## Determination of the strain along [110] under uniaxial stress that sets the uniaxial stress of Ga2CdO4 (spinel)

Target: a uniaxial stress of −2.482 GPa for Ga2CdO4 (spinel), within 0.300 GPa. Variable: strain along [110] under uniaxial stress. Method: PET-MAD-S 1.6 in UPET. For this search, runs are limited to -2, -1, +1 and +2 %.

The search starts at −2 %, which gives −3.276 GPa. +1 % is chosen next because the value so far is too low and more stretching needs more tensile stress. It gives 1.454 GPa.

The target lies between the results at −2 % and +1 %, so the next run is at −1 %, between them. It gives −1.652 GPa. The target of −2.482 GPa lies between the results for −2 % and −1 %, two neighbouring settings, but neither result is within the tolerance. The search ends without a match. The closest result is −3.276 GPa, from −2 %. A straight line between the two results reaches −2.482 GPa at about −1.5 %.